## The biaxial strain in the (001) plane that gives Sc2GeTe4 (I-4m2) a chosen density

Runs with PBEsol in GPAW determine the biaxial strain in the (001) plane at which Sc2GeTe4 (I-4m2) has a density of 5.57 g/cm³, within 0.01 g/cm³. Runs are possible at 0, +0.8, +1.6 and +2.4 % only.

Starting at 0 %, the calculation gives 5.74 g/cm³. The current value is too high. It is known that stretching a crystal usually lowers its density. This points the search to +1.6 %, and the run there gives 5.58 g/cm³. This meets the target of 5.57 g/cm³ within the tolerance, so no further run follows.